We calculate the band gap of 9 crystals that contain aluminium one after the other with HSEsol in VASP, until a value lies within 0.200 eV of 1.338 eV. The structures had been relaxed with PBEsol before these calculations.

Known values of mean atomic mass for all candidates:

| candidate | structure | mean atomic mass (u) |
|---|---|---|
| LiAl5O8 | Pmna | 19 |
| Al5InAg6O12 | P-31m | 45 |
| ScAl2Ga3N6 | P31m | 33 |
| AlN | zinc blende | 20 |
| Al3GaBi4 | P-43m | 123 |
| Al2GaInO6 | R3 | 33 |
| GaAlAs2 | P-4m2 | 62 |
| AlSb | Pa-3 | 74 |
| AlInO3 | R3 | 38 |

Earlier results for crystals that contain aluminium show that those with a higher mean atomic mass mostly have a smaller band gap. This guides the choice of candidates. The search begins with Al2GaInO6, which gives 4.877 eV. Too high. Next is AlSb, whose mean atomic mass is higher at 74 u. Result: 0.520 eV. A straight line through the last two results puts the target at a mean atomic mass of about 66 u. Of the remaining crystals, GaAlAs2 comes nearest (62 u) and gives 1.769 eV. With three runs completed, the results and the guiding rule narrow the mean atomic mass of the wanted crystal to the range from 62 u to 74 u. The candidate list contains no untried crystal in this range, so the search ends here. The nearest result was 1.769 eV, for GaAlAs2.